For CoTe2 (single layer), the biaxial strain in its plane is to be found at which the density of states near the Fermi level comes to 0.780 states/eV per atom ± 0.020 states/eV per atom. Each setting is calculated with PBE in GPAW 26.7.0. Within this protocol, a run can be made at each of -1, 0, +1 and +2 %, and at no setting outside this list.

At 0 %, the starting point, the calculation gives 0.659 states/eV per atom.

The result falls short of the target. With only one run the direction is unclear, so -1 % is tried as a second point and gives 0.607 states/eV per atom.

A linear estimate from the last two points puts the target near +2.3 %, so the run is made at +2 %, the closest setting available, and gives 0.846 states/eV per atom.

From the last two results a linear estimate of +1.2 % follows. The nearest available setting to this is +1 %, which gives 0.731 states/eV per atom.

No available setting meets the target. The neighbouring settings +1 % and +2 % give results on either side of 0.780 states/eV per atom, yet both fall outside the tolerance. Of the two, +1 % comes closest at 0.731 states/eV per atom, and linear interpolation places the target at about +1.4 %.